Films with (010) faces screened for electron affinity

Which of 13 films with (010) faces has an electron affinity of 3.94 eV, within 0.08 eV? The electron affinity is calculated with PBEsol in Quantum ESPRESSO, one candidate at a time.

The table lists the band gap of each candidate from earlier calculations.

| candidate | crystal structure | film | band gap (eV) |
|---|---|---|---|
| GaIn2As2P(010) | Cm | 6.2 Å | 0.386 |
| Cu2BrCl(010) | Pmc2_1 | 13.2 Å | 1.011 |
| TiSnO4(010) | Cmmm | 13.3 Å | 1.859 |
| MgZn2Se3(010) | Imm2 | 18.3 Å | 1.842 |
| KCSN(010) | Pbcm | 9.9 Å | 4.153 |
| Sc3InN4(010) | C2/m | 8.0 Å | 0.431 |
| KIO3(010) | P2_1/m | 12.7 Å | 3.478 |
| Al2GaN3(010) | Imm2 | 9.4 Å | 2.222 |
| AlGa2In2P5(010) | Imm2 | 4.0 Å | 1.601 |
| Hg2SeS(010) | Cm | 8.5 Å | 0.871 |
| Zn2SeS(010) | Cm | 3.9 Å | 2.943 |
| Zn2CdHg3Te6(010) | Cm | 13.4 Å | 0.939 |
| Ga2AsP(010) | Cm | 17.6 Å | 1.109 |

For films with (010) faces, band gap and electron affinity mostly move in opposite directions in earlier results. A larger band gap thus points to a smaller electron affinity. This rule is limited to films with (010) faces. For the first candidate, Cu2BrCl(010), the electron affinity is 4.19 eV. Too high. Next comes Ga2AsP(010), whose band gap is larger at 1.109 eV. Its result is 3.92 eV. Its result meets the target of 3.94 eV. This crystal is the answer.